Which of 10 crystals that contain oxygen has a density of 8.265 g/cm³, within 0.200 g/cm³? The density is calculated with PET-OMat-S in UPET, one candidate at a time.

For all candidates, the mean atomic mass is known in advance. The values are as follows.

| candidate | structure | mean atomic mass (u) |
|---|---|---|
| TaRuPb2O6 | Fm-3m | 79.24 |
| Be3CoO4 | I-42m | 18.75 |
| PtSnO2 | R-3m | 86.45 |
| Sr2CdWO6 | Fm-3m | 56.75 |
| TiNbO4 | I-4m2 | 34.13 |
| Y4Ti2MnCuO12 | P-1 | 38.09 |
| TiNbMn2O8 | Cmmm | 31.55 |
| NbPb2BiO6 | P4/mmm | 81.23 |
| MgSO4 | I-4 | 20.06 |
| WSnO5 | Cm | 54.65 |

In earlier results for crystals that contain oxygen, the mean atomic mass and the density mostly rise together: a higher mean atomic mass comes with a higher density. The search uses this.

The first candidate is MgSO4. Its density comes out as 1.864 g/cm³.

Since the value is too low, the search moves to a higher mean atomic mass. TaRuPb2O6, with 79.24 u, gives 10.045 g/cm³.

The result exceeds the target. The next candidate should have a lower mean atomic mass, and Sr2CdWO6, at 56.75 u, is chosen. It yields 6.483 g/cm³.

No crystal was found. The mean atomic mass sought lies between 56.75 u and 79.24 u, according to the results obtained and the rule that directed the search. There is no untried candidate within these bounds. Of the crystals computed in three runs, TaRuPb2O6 came closest, with 10.045 g/cm³.